Calculations with HSE06 in VASP were used to determine the biaxial strain in the (0001) plane at which the band gap of ScInO3 (R32) reaches 4.059 eV, within 0.020 eV. Relaxation of the crystal structures had been carried out with PBEsol in advance. No settings other than 0, +1, +2 and +3 % were considered in the calculations.

The search is started at +1 %, where 4.403 eV is obtained.

The value is too high. Since one run does not show which way to go, a second run is made at 0 %. It gives 4.557 eV.

The target is estimated at about +3.2 % by a straight line through the two latest runs. The nearest setting that can be used is +3 %, and it gives 4.070 eV.

This value lies within the tolerance, so the search was concluded after three runs.

The following table lists every run described above, in the order of execution.

```
strain (%)  band gap (eV)
1                   4.403
0                   4.557
3                   4.070
```